# Which crystal fits? A target surface energy among films with (11-20) faces

Which of 9 films with (11-20) faces has a surface energy of 1.496 J/m², within 0.050 J/m²? We calculate the surface energy for one candidate at a time. Each run uses PBEsol in GPAW.

Previous calculations provide the mean nearest-neighbour distance for all candidates. They are listed in the following table.

<table>
<tr><th>candidate</th><th>crystal structure</th><th>film</th><th>mean nearest-neighbour distance (Å)</th></tr>
<tr><td>ZrSiC2(11-20)</td><td>R3m</td><td>8.2 Å</td><td>1.9362</td></tr>
<tr><td>Cd2PCl(11-20)</td><td>R3m</td><td>4.3 Å</td><td>2.4503</td></tr>
<tr><td>In2AsP(11-20)</td><td>P3m1</td><td>4.2 Å</td><td>2.5098</td></tr>
<tr><td>AlInSbAs(11-20)</td><td>P3m1</td><td>4.3 Å</td><td>2.5108</td></tr>
<tr><td>CoNiSi3Ge(11-20)</td><td>R3m</td><td>7.6 Å</td><td>2.3238</td></tr>
<tr><td>NiIrSi4(11-20)</td><td>R-3m</td><td>7.8 Å</td><td>2.3604</td></tr>
<tr><td>InAgSe2(11-20)</td><td>P3m1</td><td>8.6 Å</td><td>2.5530</td></tr>
<tr><td>Co2AsI(11-20)</td><td>P-6m2</td><td>7.2 Å</td><td>2.3669</td></tr>
<tr><td>SrSi2(11-20)</td><td>R-3m</td><td>9.7 Å</td><td>2.6066</td></tr>
</table>

The choice is guided by earlier results for films with (11-20) faces. In those, the mean nearest-neighbour distance and the surface energy mostly move in opposite directions. A larger mean nearest-neighbour distance therefore points to a lower surface energy.

First comes InAgSe2(11-20). The calculated surface energy is 0.175 J/m². Too low. We move to a smaller mean nearest-neighbour distance and choose ZrSiC2(11-20) (1.9362 Å). The result is 1.474 J/m². This crystal meets the tolerance. The search ends after two runs.